Screening crystals that contain cobalt by density

Here is the search for a density of 10.83 g/cm³, within 0.30 g/cm³, among 14 crystals that contain cobalt. The density was calculated for one candidate at a time, with PET-MAD-S 1.6 in UPET. The mean atomic mass of every candidate is already known and is listed below.

```
candidate              mean atomic mass (u)
CoNiIrSi6 (I4mm)                      53.15
Li2Mg4CoAu (R-3m)                     45.88
Co3NiSi8 (Cmmm)                       38.35
CoNi2RuSi8 (R3m)                      41.84
Hf2MnCo (P4/mmm)                     117.71
TiCoSb (half-Heusler)                 76.19
Al3CoNiCu (Amm2)                      43.69
CoPtSeO (R3m)                         87.25
Zr6Al16Co7 (Fm-3m)                    47.99
Co3NiSi4 (R3)                         43.48
CoCuSn2 (P-6m2)                       89.97
Nb3Co6AgW3 (Cm)                       99.36
Co2C (Pnnm)                           43.29
CoRuSi2 (P4mm)                        54.04
```

I chose candidates with one trend in mind: in earlier results for crystals that contain cobalt, those with a higher mean atomic mass tend to have a higher density. CoNi2RuSi8 was calculated first and gave a density of 5.21 g/cm³. Being below the target, this pointed towards a higher mean atomic mass, so I took Nb3Co6AgW3 next, with a mean atomic mass of 99.36 u, and got 12.18 g/cm³. A linear estimate based on the last two runs points to a mean atomic mass of about 88.22 u, so I took CoPtSeO, whose mean atomic mass of 87.25 u is the nearest remaining. It gave 10.63 g/cm³. So this is the crystal in question, and the search ended after three runs.